Calculations with HSE06 in the unnamed code are used to find the share of O replaced by Se at which SiO2 (Ibam) has a lattice parameter c of 8.974 Å, to within 0.002 Å. The choice is limited to 0, 2.08, 4.17 and 8.33 %, because runs were possible only at these settings.

A first run at 2.08 % results in 8.955 Å. The value is too low. Since a single run does not show the direction, a second run follows at 8.33 %, giving 8.987 Å.

From a straight line through the last two runs, the target should be reached near 5.8 %. The run at 4.17 %, the nearest available setting, gives 8.974 Å. This meets the target within the tolerance, which ended the search.

The following table gives every run from this section in the order of calculation.

| share replaced (%) | c (Å) |
|---|---|
| 2.08 | 8.955 |
| 8.33 | 8.987 |
| 4.17 | 8.974 |